HfCo5NiGe6 (Cmm2): lattice parameter c against pressure

The question is what pressure brings the lattice parameter c of HfCo5NiGe6 (Cmm2) to 7.57 Å, give or take 0.01 Å. It is settled by MACE-MPA-0 calculations in MACE 0.3.16. No setting other than 0, 5, 10 and 15 GPa can be run.

At 0 GPa, the first calculation gives 7.72 Å. 5 GPa is tried next because the value so far is too high and pressure usually shortens the lattice parameters. The result is 7.67 Å.

Drawing a straight line through the last two results puts the target near 15.0 GPa. At 15 GPa, the nearest available, the value is 7.57 Å. The result is within the tolerance. The search is complete after three runs.

The runs so far, listed in the order in which they were carried out.

| pressure (GPa) | c (Å) |
|---|---|
| 0 | 7.72 |
| 5 | 7.67 |
| 15 | 7.57 |